We look for the biaxial strain in the (001) plane at which Fe2NiPt5 (I4/mmm) has a density of 17.138 g/cm³, within 0.030 g/cm³, using r2SCAN in the unnamed code. We can run the calculations at -3.6, -2.4, -1.2 and 0 %, and at no other settings.

At 0 %, the first result is 16.767 g/cm³. The current result is too low. We know that stretching a crystal usually lowers its density, so we move to -1.2 %, and the value there is 16.943 g/cm³. From the last two runs, a linear estimate places the target at about -2.5 %. At -2.4 %, the nearest available setting, we obtain 17.128 g/cm³. This is within the tolerance, so the search ends here.